**Which strain along [0001] under uniaxial stress gives CuAuSn2 (P3m1) the desired transverse strain**

Target: a transverse strain of -0.392 % for CuAuSn2 (P3m1), within 0.050 %. Setting: strain along [0001] under uniaxial stress. Method: r2SCAN in VASP. Calculations are available only at -2, -1, +1 and +2 %.

The first run, at -1 %, gives 0.279 %. The value so far is too high. Since a crystal that is stretched in one direction usually shrinks across it, the next run uses +2 %. It gives -0.530 %.

The results at -1 % and +2 % lie on either side of the target. A run at +1 % gives -0.260 %. No setting meets the tolerance. The target of -0.392 % lies between the results for +1 % and +2 %, two neighbouring settings. The closer one is +1 %, with -0.260 %. A straight line between the two results reaches the target near +1.5 %.

The following table gives every run in sequence.

| strain (%) | transverse strain (%) |
|---|---|
| -1 | 0.279 |
| 2 | -0.530 |
| 1 | -0.260 |